Using PBE in ABINIT, we searched for the biaxial strain in the (001) plane at which the volume per atom of Se (Pm-3m) came to 23.80 Å³, within 0.06 Å³. For this question, the available settings were 0, +1.2, +2.4 and +3.6 %, and each run used one of these values.

At +2.4 %, the first calculation gave 23.44 Å³. At this point the value was too low. From physics, stretching a crystal usually gives it more volume. Following this, +3.6 % was run next and gave 23.77 Å³. Since this lay within the tolerance, no further runs were needed, and two runs had been made in total.